Target effective electron mass within a group of crystals that contain boron

Target: an effective electron mass of 0.54 mₑ, within 0.01 mₑ. Candidates: 11 crystals that contain boron. Each is calculated in turn with rev-vdW-DF2 in VASP.

From earlier calculations, the candidates have the following values of minimum direct gap.

| candidate | minimum direct gap (eV) |
|---|---|
| GaBS2 (P-6m2) | 2.430 |
| AlB3PN3 (Imm2) | 2.166 |
| Al2B3PN4 (Cm) | 1.235 |
| AlB3PN3 (P-6m2) | 0.387 |
| GaBN2 (P-62m) | 2.394 |
| Ga2InBN4 (P3m1) | 0.940 |
| GaBP2 (P-6m2) | 0.973 |
| InBN2 (Pmmn) | 0.560 |
| GaBN2 (Pmma) | 2.240 |
| GaBN2 (Aem2) | 3.174 |
| InBN2 (P-62m) | 1.282 |

For crystals that contain boron, minimum direct gap and effective electron mass mostly rise together: a larger minimum direct gap, a larger effective electron mass. This guides which candidate comes next.

1. GaBS2 is calculated first. It gives 0.51 mₑ.
2. Below the target. A larger minimum direct gap is needed, so GaBN2 (Aem2) comes next, with 3.174 eV. Its result is 0.54 mₑ.

This is the one that was looked for, with the target of 0.54 mₑ met.